Search among crystals of space group Pnma for a given minimum direct gap

This search looked for a crystal among 13 crystals of space group Pnma whose minimum direct gap came to 3.973 eV within 0.100 eV, calculating each candidate in turn with LDA in CP2K. The volume per atom of each candidate was known from earlier calculations and is listed in the table below.

| candidate | volume per atom (Å³) |
|---|---|
| CdSnO3 | 11.837 |
| GaPO4 | 10.316 |
| Sb2Se3 | 26.142 |
| AlPO4 | 9.619 |
| MgGeO3 | 9.015 |
| InPO4 | 12.127 |
| Sb2S3 | 22.982 |
| SnS | 23.038 |
| Bi2Se3 | 27.173 |
| In2Se3 | 28.733 |
| As2Se3 | 22.941 |
| SnSO4 | 13.136 |
| GaSbSe3 | 25.925 |

The choice of candidates followed earlier results for crystals of space group Pnma, in which a larger volume per atom mostly came with a smaller minimum direct gap.

1. First, SnS was calculated, giving 0.845 eV.
2. Since the value was below the target, the search moved to a smaller volume per atom with AlPO4, at 9.619 Å³, which gave 5.764 eV.
3. A linear estimate through the last two results suggested a volume per atom near 14.505 Å³. The nearest remaining candidate, SnSO4 at 13.136 Å³, yielded 4.004 eV.

The result matched the target of 3.973 eV within the tolerance, so this crystal was the one sought.